We search 12 crystals that contain selenium for a formation energy of -0.72 eV/atom, within 0.05 eV/atom. Each candidate needs its own calculation. These use PET-MAD-S 1.6 in UPET.

The following table gives the known mean atomic mass of every candidate.

```
candidate      structure  mean atomic mass (u)
Pb4Te2SeS           P2/m                 149.4
Zn6Te5Se              Cm                  92.4
Y4P2Se3            P-43m                  72.7
Cd6Te5Se            Cmmm                 116.0
Cd8Se5S3            C2/m                  86.9
Sr2CdSe2F2         P-4m2                  69.1
Cd4Te3Se           P-4m2                 113.9
Ge2Bi2Se5             Cm                 106.5
Pb2SeS            P4/mmm                 131.4
Mg4Ga2Ag2Se7S         Pm                  64.8
TeSe                Imma                 103.3
Zn3Cd3Se2S4         P3m1                  68.3
```

Earlier results for crystals that contain selenium show a trend. Those with a higher mean atomic mass mostly have a higher formation energy. We use this to choose the next candidate.

We start with TeSe. The result is 0.14 eV/atom. The last result is too high. We therefore try Sr2CdSe2F2, whose mean atomic mass of 69.1 u is lower. This gives -2.73 eV/atom. A linear estimate from the last two results points to a mean atomic mass near 93.1 u. The closest remaining candidate is Zn6Te5Se (92.4 u). The result is -0.63 eV/atom. The last two results give a linear estimate. The target should lie at a mean atomic mass of about 91.4 u. Among those left, Cd8Se5S3 is closest at 86.9 u. It yields -0.69 eV/atom. The value agrees with -0.72 eV/atom within the tolerance. So this crystal is the one we wanted.